Finding the biaxial strain in the (0001) plane at which Na3BrCl2 (P-6m2) reaches the wanted volume per atom

My goal was a volume per atom of 23.5 Å³ for Na3BrCl2 (P-6m2), within 0.1 Å³, by adjusting the biaxial strain in the (0001) plane. I did the calculations in VASP at the PBEsol level. Runs are possible only at -3, -1.5, 0, +1.5 and +3 %.

I started at +1.5 % and got 24.0 Å³.

The last result was too high, and since stretching a crystal usually gives it more volume, 0 % was the sensible next setting. That run gave 23.5 Å³.

Close enough to the target, so I stopped here.